In this section, the biaxial strain in the (001) plane was sought at which the density of Si4Ge3SnC2 (Cm) reached 4.38 g/cm³ to within 0.01 g/cm³. The runs were made with MACE-MPA-0 in MACE. No settings other than -2, -1, 0, +1 and +2 % could be used for the runs.

The search began at 0 %, where the value came out at 4.42 g/cm³. The current result was too high. As stretching a crystal usually lowers its density, the setting was moved to +2 %, where the value came out at 4.34 g/cm³. A linear estimate from the last two runs placed the target near +1.0 %. The run was made at the nearest available setting, +1 %, and gave 4.38 g/cm³. Since the value was within the tolerance, the search concluded, having required three runs in all.